Question: at which biaxial strain in the (001) plane does the mean nearest-neighbour distance of InBi3Se3S3 (R3m) reach 2.7677 Å, within 0.0010 Å? The answer is obtained from PET-MAD-S 1.6+D3(BJ) calculations in UPET 0.3.1. Calculations are available only at -2, -1, 0, +1 and +2 %.

Run 1: +1 %, result 2.7834 Å. It is known that stretching a crystal usually moves its atoms apart. As the value so far is too high, the search continued with -1 %. The result was 2.7670 Å.

The deviation from the target 2.7677 Å is within the tolerance, so the search stops here. The setting for exactly 2.7677 Å, interpolated from the runs, is about -0.91 %.